Progress on a search of crystals that contain tellurium by formation energy

The question is which of 10 crystals that contain tellurium has a formation energy of -0.2218 eV/atom, within 0.0300 eV/atom. We calculate the formation energy with rev-vdW-DF2 in CP2K 2026.2, one candidate at a time.

Below is the mean atomic mass of each candidate, which is available before any of the new calculations.

\begin{tabular}{lrr}
\hline
candidate & structure & mean atomic mass (u) \\
\hline
WSnTe4 & P-6m2 & 135.5 \\
W3MoTe3SeS4 & Pm & 103.1 \\
GeBi3SbTe7 & P3m1 & 142.9 \\
Cd4Hg2Te4SeS & C2 & 122.7 \\
AuBiTe2 & P3m1 & 165.3 \\
Pt4TeSe4S3 & Pm & 110.0 \\
ZnTe & zinc blende & 96.5 \\
ScSbTeSe2 & R3m & 90.5 \\
Zn4SnTe4Se & R3m & 97.0 \\
AlGeTe3 & P-31m & 96.5 \\
\hline
\end{tabular}

Within crystals that contain tellurium, earlier results link a higher mean atomic mass to a higher formation energy in most cases. This relation shapes the choice of candidates. A first run for W3MoTe3SeS4 yields -0.5770 eV/atom. This falls short of the target. A candidate with a higher mean atomic mass is needed, and Cd4Hg2Te4SeS, with a mean atomic mass of 122.7 u, gives -0.4061 eV/atom. The last two results define a straight line that reaches the target at a mean atomic mass of about 143.8 u. Among those left, GeBi3SbTe7 is closest (142.9 u), and its result is -0.2043 eV/atom. This crystal is the one we were looking for, so the search stops here.